The effective hole mass of BeTe (zinc blende) is to be brought to 0.358 mₑ, within 0.009 mₑ, by choice of the share of Be replaced by Mg. Runs at several settings are calculated with r2SCAN in VASP 6.6.1. The runs are restricted to 0, 25, 75 and 100 %.

A first run at 75 % gives 0.456 mₑ. Too high a value is found, but one run does not show the direction. A second run at 100 % gives 0.460 mₑ. The value moved away from the target. A run on the other side, at 25 %, gives 0.352 mₑ. The result lies close enough to the target, and no further runs are needed. In total, three runs were made.